## Finding a crystal with a chosen bulk modulus among crystals of space group Cm

Calculations with MACE-MPA-0 in MACE are made for one candidate after another, to find which of 11 crystals of space group Cm has a bulk modulus of 105 GPa within 4 GPa. For each candidate, previous calculations provide the mean nearest-neighbour distance, as shown below.

```
candidate	mean nearest-neighbour distance (Å)
MgCdCuO3	2.010
HfGe2SnO8	1.940
Al5InAs2P4	2.414
In3Au2PdSn6	2.865
Al4Ni3	2.446
Al6AsPN4	2.006
In5Sb2As2P	2.682
MgZn2CuO4	1.979
Gd2AlGaO6	1.961
BiSbTe2S	2.936
Ga2In4As5P	2.532
```

Previous calculations on crystals of space group Cm show a tendency for the bulk modulus to be lower when the mean nearest-neighbour distance is larger, and this informs the selection.

The first candidate is In3Au2PdSn6, whose bulk modulus comes out as 46 GPa.

As the value is below the target, Al5InAs2P4 is tried next, having a smaller mean nearest-neighbour distance (2.414 Å). It yields 87 GPa.

This is too low, so a crystal with a smaller mean nearest-neighbour distance is taken next: MgCdCuO3, whose mean nearest-neighbour distance is 2.010 Å. It gives 103 GPa.

MgCdCuO3 meets the target with 103 GPa, after three runs.